**Pressure as a control parameter for the mean nearest-neighbour distance of Hf (hcp)**

For Hf (hcp), the pressure is sought at which the mean nearest-neighbour distance comes to 3.075 Å, with a tolerance of 0.002 Å. Each run is a PBEsol calculation in GPAW. Calculations are available only at 0, 1.5, 3 and 4.5 GPa.

At 0 GPa, the starting point, the value is 3.098 Å. It is known that pressure usually brings the atoms closer together. Given a result that is too high, the search continued with 1.5 GPa, which gave 3.085 Å.

From a linear estimate through the last two points, the target lies at about 2.7 GPa. The next run therefore uses 3 GPa and gives 3.074 Å. This meets the target 3.075 Å within the tolerance, and no further run is needed.